**Finding the pressure that gives NaNO3 (R-3c) the wanted density**

To find the pressure that gives NaNO3 (R-3c) a density of 2.608 g/cm³ (within 0.020 g/cm³), I ran VASP with SCAN at several settings. We can only run it at 0, 2.5, 5 and 7.5 GPa.

The starting point was 5 GPa, which gave 2.644 g/cm³. We are too high at this point. It is known that pressure raises the density. That points to 2.5 GPa, which gives 2.541 g/cm³. 2.5 GPa and 5 GPa are neighbours among the settings. The target of 2.608 g/cm³ lies between their results, but neither is within the tolerance. The closest is 5 GPa, with 2.644 g/cm³. A straight line between the two reaches the target at about 4.1 GPa.